# Finding the strain along [110] under uniaxial stress that gives MoO2 (P4_2/mnm) the wanted density

To find at which strain along [110] under uniaxial stress the density of MoO2 (P4_2/mnm) comes to 5.866 g/cm³, within 0.005 g/cm³, we ran calculations with MACE-MPA-0 in MACE. Calculations can be run only at the following settings: -3, -2, -1 and 0 %.

Starting at 0 %, the calculation gives 5.806 g/cm³.

With the result too low, the choice of the next setting follows from the fact that stretching a crystal usually lowers its density. Running -2 % gives 5.869 g/cm³.

With this result inside the tolerance, the search for 5.866 g/cm³ is complete after two runs.